Runs with PET-OMat-S in UPET 0.3.1 determine the pressure at which LiNbO2 (P6_3/mmc) has a volume per atom of 9.86 Å³, within 0.01 Å³. Runs are possible at 0, 1.5, 3 and 4.5 GPa only.

The initial setting is 1.5 GPa, and the result is 9.75 Å³. The current value is too low. It is known that pressure lowers the volume per atom. This points the search to 0 GPa, and the run there gives 9.85 Å³. This meets the target: 0 GPa gives 9.85 Å³, after two runs.